The target is a mean nearest-neighbour distance of 1.841 Å for ScAlO3 (C2/m), within 0.001 Å, and the setting to find is the biaxial strain in the (001) plane. The runs used PET-OMat-S in UPET 0.3.1. Runs are possible only at 0, +1.5, +3 and +4.5 %.

I started at +4.5 %, which gives 1.860 Å. The value so far is too high. Since stretching a crystal usually moves its atoms apart, the next run was +3 %, which gave 1.854 Å.

Drawing a straight line through the last two results puts the target near -0.3 %. I ran the nearest setting, 0 %, and got 1.841 Å. That is within the tolerance of the target, so the search ends here.